For CuPt3 (Pmmm), the question is which pressure gives a volume per atom of 14.332 Å³, to within 0.030 Å³. It is answered with PBE calculations in CP2K. No settings other than 0, 2.5, 5, 7.5 and 10 GPa are available for calculation.

A first run at 0 GPa yields 14.927 Å³. Current value: too high. As pressure lowers the volume per atom, the search turns to 5 GPa, which returns 14.613 Å³.

From the last two runs, a linear estimate places the target at roughly 9.5 GPa. The run at 10 GPa, the nearest setting, yields 14.335 Å³. That meets the target of 14.332 Å³ within the tolerance, and the search stops after three runs.

Table of runs, in order of execution:

```json
[
  {"pressure (GPa)": 0, "volume per atom (Å³)": 14.927},
  {"pressure (GPa)": 5, "volume per atom (Å³)": 14.613},
  {"pressure (GPa)": 10, "volume per atom (Å³)": 14.335}
]
```